Setting the minimum direct gap of MgO (P4_2/mnm) by adjusting the strain along [001] under uniaxial stress

The task is to find the strain along [001] under uniaxial stress at which MgO (P4_2/mnm) has a minimum direct gap of 3.54 eV, to within 0.01 eV. The minimum direct gap is calculated with PBE in FLEUR. The structures used here come from an earlier relaxation with PBEsol. Keep in mind that the crystal can be computed at -2, -1, 0, +1 and +2 % only.

The first run, at 0 %, gives 3.51 eV.

This is too low, and a single run does not show which way to go, so a second run is made at +1 %. It gives 3.48 eV.

From a straight line through the two latest points, the target should be near -1.0 %. At -1 %, the nearest possible setting, we get 3.54 eV.

This is within the tolerance of the target, so the search ends here.

For reference, all runs from this solution are collected here in the order they were carried out.

| strain (%) | minimum direct gap (eV) |
|---|---|
| 0 | 3.51 |
| 1 | 3.48 |
| -1 | 3.54 |